The goal is to find, among 10 crystals of the Cu3Au type, one with a lattice parameter a of 3.6311 Å to within 0.0300 Å. We compute the lattice parameter a candidate by candidate, using WC in SIESTA. Each candidate comes with a known mean atomic mass:

```
candidate  mean atomic mass (u)
AlCu3                     54.41
LaSn3                    123.76
ScPd3                     91.05
FeCo3                     58.16
Fe3Au                     91.13
VZn3                      61.77
FeNi3                     57.98
YPd3                     102.04
LaPd3                    114.54
Ni3Si                     51.04
```

We can lean on earlier results here. For crystals of the Cu3Au type, a higher mean atomic mass mostly comes with a larger lattice parameter a.

The search opens with VZn3, with a lattice parameter a of 3.7507 Å. That is too high, so a crystal with a lower mean atomic mass comes next: AlCu3, with a mean atomic mass of 54.41 u. It gives 3.6307 Å. So this is the crystal we were looking for.